We calculate the mean nearest-neighbour distance of SiGe2Sn (R3m) with PET-MAD-S 1.6 in UPET at several values of the biaxial strain in the (0001) plane until it equals 2.480 Å within 0.001 Å. Runs are possible only at -3, -2, -1 and 0 %.

At -1 %: 2.474 Å. The value is too low. Since stretching a crystal usually moves its atoms apart, the next setting is 0 %, which gives 2.480 Å. This lies within the tolerance. Done after two runs.